# Finding a wanted work function among films that contain zinc

My question here is which of 14 films that contain zinc reaches a work function of 5.4 eV, with a tolerance of 0.1 eV. I answered it by calculating candidates one after another with PBEsol in Quantum ESPRESSO.

The following table summarises the mean nearest-neighbour distance of each candidate, taken from calculations carried out earlier.

| candidate | crystal structure | film | mean nearest-neighbour distance (Å) |
|---|---|---|---|
| Nb3Zn2(001) | – | 8 Å, Zn at the surface | 2.78 |
| ZnPbPN(11-20) | P3m1 | 7.5 Å | 2.11 |
| ZnNi2Cu(110) | Heusler | 4.0 Å | 2.41 |
| ZnGa4Ni(100) | C2/m | 13.3 Å | 2.41 |
| Zr4ZnPt(100) | C2/m | 16.3 Å | 2.83 |
| SrZnCuGe2(100) | I-4m2 | 8.5 Å | 2.59 |
| MgZn2CdO4(010) | Amm2 | 11.8 Å | 1.94 |
| Zn2InCdPt4(110) | – | 8 Å, In at the surface | 2.66 |
| LaZnNi(10-10) | P-62m | 12.3 Å | 2.66 |
| Zr2ZnPt(110) | P4mm | 7.1 Å | 2.70 |
| ZnCu(110) | CsCl type | 10.3 Å | 2.50 |
| NaZnSb(100) | P4/nmm | 6.6 Å | 2.80 |
| ZnSiP2(11-20) | R3m | 5.7 Å | 2.23 |
| TiZn2Pd(110) | P4/mmm | 4.2 Å | 2.61 |

In earlier results for films that contain zinc, the mean nearest-neighbour distance and the work function have mostly moved in opposite directions, a larger mean nearest-neighbour distance going with a smaller work function. I follow this trend in picking the next candidate. I began with ZnGa4Ni(100), for which the work function comes out as 4.3 eV. Since the value falls short of the target, the next candidate should have a smaller mean nearest-neighbour distance. I chose MgZn2CdO4(010) (1.94 Å) and obtained 5.5 eV. With this, I have found the crystal sought. The search took two runs.